**Value of biaxial strain in the (001) plane giving a required density for HfSiO4 (I4_1/amd)**

For HfSiO4 (I4_1/amd), the biaxial strain in the (001) plane is varied until the density is 7.05 g/cm³ within 0.01 g/cm³. All runs use PBEsol in Quantum ESPRESSO 7.5. Calculations can be run at -1, -0.5, 0, +0.5 and +1 % only.

Starting at 0 % gives 6.96 g/cm³.
So far the result is too low, and because stretching a crystal usually lowers its density, the search moves to -0.5 %: 7.00 g/cm³.
By a straight line through the last two runs, the target lies near -1.12 %. At -1 %, the nearest available setting, the result is 7.05 g/cm³.
This is within the tolerance. The search is complete after three runs.